## A screen of crystals that contain aluminium by mean nearest-neighbour distance

The target is a mean nearest-neighbour distance of 1.64 Å, within 0.03 Å. There are 12 crystals that contain aluminium to choose from. Candidates are calculated one by one, using LDA in VASP.

The table below shows the known mean atomic mass of each candidate.

| candidate | structure | mean atomic mass (u) |
|---|---|---|
| AlAu2Sn | P-6m2 | 134.91 |
| Al3Hg5 | C2 | 135.49 |
| Al5GaPN5 | P3m1 | 25.47 |
| TaMnAlRu | F-43m | 90.98 |
| TaAlRu2 | Heusler | 102.52 |
| AlSiGeO6 | P2 | 24.85 |
| AlW3 | Fm-3m | 144.63 |
| AlBAsN | P-6m2 | 31.68 |
| Hf6AlSiC4 | P-6m2 | 97.84 |
| Sc3Al3Ga2In3BN12 | P3 | 36.61 |
| Al2In10Sb10AsP | P1 | 105.24 |
| Ti4AlGeC2 | P-6m2 | 39.39 |

Among crystals that contain aluminium, a higher mean atomic mass mostly goes with a larger mean nearest-neighbour distance. Earlier results show this. We use it to pick the next candidate.

Al2In10Sb10AsP is calculated first. The result is 2.68 Å.

Too high. The next candidate needs a lower mean atomic mass. That is AlSiGeO6, at 24.85 u. Its result is 1.65 Å.

This crystal meets the target of 1.64 Å. The search is complete.